### Matching a wanted substitution energy within bismuth-doped crystals

The target is a substitution energy of 4.059 eV, within 0.100 eV, and the candidates are 13 bismuth-doped crystals. Calculations with PBE+D3(BJ) in VASP 6.6.1 are run for one candidate after another. Earlier calculations provide the change in volume per atom for every candidate, as shown in the following table.

<table>
<tr><th>candidate</th><th>crystal structure</th><th>defect</th><th>change in volume (%)</th></tr>
<tr><td>TaMoSe4</td><td>P-6m2</td><td>Bi-doped, cell of 24 atoms</td><td>0.962</td></tr>
<tr><td>ReMoTeS3</td><td>P3m1</td><td>Bi-doped, cell of 24 atoms</td><td>0.690</td></tr>
<tr><td>Al4TeSe2S</td><td>P3m1</td><td>Bi-doped, cell of 32 atoms</td><td>1.771</td></tr>
<tr><td>ZrTe2</td><td>CdI2 type</td><td>Bi-doped, −0.75% biaxial strain in the (0001) plane, cell of 27 atoms</td><td>0.136</td></tr>
<tr><td>TaMoTeS3</td><td>P3m1</td><td>Bi-doped, cell of 24 atoms</td><td>4.621</td></tr>
<tr><td>TiSn3Se8</td><td>P-3m1</td><td>Bi-doped, cell of 36 atoms</td><td>0.658</td></tr>
<tr><td>TaNbSe3S</td><td>P3m1</td><td>Bi-doped, cell of 36 atoms</td><td>0.308</td></tr>
<tr><td>TiNbSn2S8</td><td>P3m1</td><td>Bi-doped, cell of 36 atoms</td><td>1.194</td></tr>
<tr><td>W3MoSe3S5</td><td>Cm</td><td>Bi-doped, cell of 24 atoms</td><td>2.582</td></tr>
<tr><td>Sb2Te2Se</td><td>C2/m</td><td>Bi-doped, cell of 30 atoms</td><td>-0.600</td></tr>
<tr><td>Ga2TeSe</td><td>R3m</td><td>Bi-doped, −1% biaxial strain in the (0001) plane, cell of 28 atoms</td><td>-0.338</td></tr>
<tr><td>TaWSe2S2</td><td>P3m1</td><td>Bi-doped, cell of 36 atoms</td><td>2.584</td></tr>
<tr><td>TiSnS4</td><td>P-3m1</td><td>Bi-doped, −1.2% biaxial strain in the (0001) plane, cell of 24 atoms</td><td>1.486</td></tr>
</table>

The choice of candidates is guided by earlier results for bismuth-doped crystals: there, a larger change in volume per atom mostly comes with a higher substitution energy.

For the first candidate, Bi-doped TaNbSe3S, the calculation gives 1.508 eV. Since the value is too low, a candidate with a larger change in volume per atom is chosen next. This is Bi-doped TaWSe2S2, whose change in volume per atom is 2.584 %, and its result is 4.559 eV. By a straight line through the two latest results, the target lies near a change in volume per atom of 2.211 %. So next is Bi-doped W3MoSe3S5, at 2.582 %: 2.303 eV. At this point the workflow stops. The rule used to choose candidates, together with the results gathered, places the wanted change in volume per atom between 2.582 % and 2.584 %. None of the candidates not yet computed has a value in that interval, so no further run is started. The nearest result was that of Bi-doped TaWSe2S2, 4.559 eV.